The question for MoSiGe (P2_1/m) is at which strain along [100] under uniaxial stress its density reaches 7.18 g/cm³, within 0.01 g/cm³. We answer it with PBE calculations in GPAW. The calculations can only be run at the following settings: 0, +1, +2 and +3 %.

Our first run is at +1 %. It gives 7.15 g/cm³. Our current result is too low. We know from physics that stretching a crystal usually lowers its density. This points to 0 % as the next setting, and the calculation gives 7.19 g/cm³.

With this value inside the tolerance, the search is complete after two runs. By interpolation between the runs, exactly 7.18 g/cm³ corresponds to about +0.25 %.